Sought: the biaxial strain in the (010) plane that gives VWN2 (Imm2) an in-plane stress of 12.4 GPa ± 1.0 GPa. Method: PET-OMAD-S. Program: UPET 0.3.1. Calculations are available only at -2, -1, +1 and +2 %.

At −2 %, the calculation yields −13.1 GPa. The result is too low. The next setting, −1 %, was taken on the side indicated by the fact that more stretching needs more tensile stress. It gave −6.2 GPa. A straight line through the last two results puts the target near +1.7 %. At +2 %, the nearest setting available, the value is 12.0 GPa. This meets the target within the tolerance. No further runs were made.

The table below gives every run in chronological order.

| strain (%) | in-plane stress (GPa) |
|---|---|
| −2 | −13.1 |
| −1 | −6.2 |
| 2 | 12.0 |